Using SIESTA 5.4.2 and PBEsol, we look for the strain along [0001] under uniaxial stress at which the calculated band gap of YCl3 (P6_3/m) equals 3.771 eV, allowing a deviation of 0.007 eV. The crystal structures used here had been relaxed beforehand with r2SCAN. The set of possible settings is fixed: runs can be made at -2.4, -1.6, -0.8 and 0 %, but not at any other value.

As a starting point we take 0 %, and the result is 3.824 eV. Since the first run already sat at an end of the range and came out too high, the search can only move the other way. −0.8 % gives 3.774 eV. The result is within the accepted tolerance, so we can stop.